Pressure needed for a chosen volume per atom in Y2Al8Co (P4/mmm)

I look for the pressure that gives Y2Al8Co (P4/mmm) a volume per atom of 16.0 Å³, within 0.1 Å³. Method: PBE, run in the unnamed plane-wave code. My choice is limited to 0, 5, 10 and 15 GPa.

I begin with 0 GPa and get 18.1 Å³. I need to correct a value that is too high. Given that pressure lowers the volume per atom, the setting to try is 10 GPa. It yields 16.4 Å³. Still short of the target. I move further, to 15 GPa: 15.8 Å³. I found no setting within the tolerance. Between the neighbours 10 GPa and 15 GPa the result passes 16.0 Å³, at about 13.3 GPa if I draw a straight line. The nearer of the two is 15 GPa, with 15.8 Å³.